This section shows how to search a set of 11 point defects in crystals that contain aluminium for a substitution energy of 5.57 eV, within 0.30 eV. The substitution energy of each candidate is calculated in turn with HSE06 in the unnamed code.

For each candidate, the change in volume per atom is known from earlier calculations and is shown below.

```
candidate   crystal structure                      defect  change in volume (%)
TaAl4Ir5               P4/mmm  Nb-doped, cell of 40 atoms                   0.0
AlCuO2               P6_3/mmc  As-doped, cell of 32 atoms                   4.2
Al3Cu2                  P-3m1  Ge-doped, cell of 30 atoms                   1.0
LaAlO3                   R-3c  Co-doped, cell of 40 atoms                   1.2
AlAgO2               P6_3/mmc  Co-doped, cell of 32 atoms                  −0.2
ZnAl2O4                spinel  As-doped, cell of 28 atoms                   3.4
Al                        fcc  Sb-doped, cell of 36 atoms                   2.0
BaAl2Se2S2               Cccm   O-doped, cell of 28 atoms                  −2.0
Al4Bi2O9                 Pbam  Ge-doped, cell of 30 atoms                  −1.0
Ti2AlC               P6_3/mmc   O-doped, cell of 32 atoms                  −1.0
TiAl2O5                  Cmcm  Se-doped, cell of 48 atoms                   5.4
```

To choose among the candidates, we can draw on earlier results for point defects in crystals that contain aluminium. In these, crystals with a larger change in volume per atom mostly have a higher substitution energy.

The first candidate is Ge-doped Al3Cu2, with a calculated substitution energy of 1.04 eV.

This is too low, so we next choose a crystal with a larger change in volume per atom: As-doped AlCuO2, whose change in volume per atom is 4.2 %. It gives 7.73 eV.

The last two results define a straight line, which reaches the target at a change in volume per atom of approximately 3.2 %. The remaining candidate nearest to this is As-doped ZnAl2O4, with 3.4 %, and it gives 5.38 eV.

With this result we have found the crystal we were looking for, and no further candidates need to be examined.